Finding the pressure that gives In5Sb2As2P (R3m) a chosen density

The question is: what pressure brings the density of In5Sb2As2P (R3m) to 5.503 g/cm³, to within 0.010 g/cm³? The calculations use PBE+D3(BJ) in CP2K. Only the following settings can be used in a run: 0, 0.5, 1 and 2 GPa.

We start at 2 GPa. The result is 5.596 g/cm³. The next run uses 0.5 GPa and gives 5.444 g/cm³. This choice follows from two facts: the value so far is too high, and pressure raises the density. A straight line through the last two runs reaches the target at about 1.08 GPa. The nearest available setting is 1 GPa, and it gives 5.497 g/cm³. This lies within the tolerance around the target, and the search is complete after three runs.